I search for the share of Ni replaced by Cu that gives Co3Ni5 (P2/m) a net spin moment per atom of 1.020 μB, within 0.020 μB. The runs use r2SCAN in VASP. These values use structures that I first relax with PBEsol. Keep in mind that the setup allows 0, 20, 60, 80 and 100 % and nothing else.

Starting at 100 %, I get a value of 0.658 μB.

A value below the target came from the very first run, which used an extreme setting. Only the settings on the opposite side are left, and 60 % is tried next, giving 0.842 μB.

The linear estimate from the last two runs puts the target at about 21 %. At 20 %, the closest setting I can use, the value is 1.020 μB.

That result is close enough to 1.020 μB, and the search ends after three runs.